At which thickness of a film with (10-10) faces does the electron affinity of InN (wurtzite) come to 5.11 eV? The tolerance is 0.02 eV. To answer this, I ran rSCAN calculations in VASP 6.6.1. The structures used here come from an earlier relaxation with PBE. Runs are possible only at the following settings: 6.2, 9.3, 12.4 and 15.5 Å.

At 9.3 Å, the first run gives 4.90 eV. So far the value is too low. A single run cannot show the direction. The next run is at 12.4 Å. It gives 5.03 eV.

The direction of the last step was correct. It was just too small. A run further on, at 15.5 Å, gives 5.11 eV. This result is within the tolerance of the target. The search ends here.